Question: at which biaxial strain in the (11-20) plane does the mean nearest-neighbour distance of LaLuO3 (P3m1) reach 2.2726 Å, within 0.0007 Å? Calculations with PET-OMat-S in UPET 0.3.1 answer it. Runs are possible only at -1.6, -0.8, 0, +0.8 and +1.6 %.

A run at 0 % opens the search with 2.2772 Å.

The current result is too high. It is known that stretching a crystal usually moves its atoms apart. This points to -0.8 %, which gives 2.2728 Å.

That is within the tolerance. The search ends after two runs.